# SnO (single layer): setting the ionisation energy through the choice of biaxial strain in its plane

I searched for the biaxial strain in its plane that gives SnO (single layer) an ionisation energy of 5.37 eV, accepting a deviation of 0.02 eV. All runs used PBE with ABINIT. Please keep in mind that only 0, +1.5, +3 and +6 % can be computed. Intermediate settings are not accessible.

At +1.5 %, the calculation gives 5.27 eV. That is too low, and a single run does not show which way to go, so the next run was at 0 %. It gave 5.36 eV. This agrees with 5.37 eV within the tolerance, so no further runs are needed.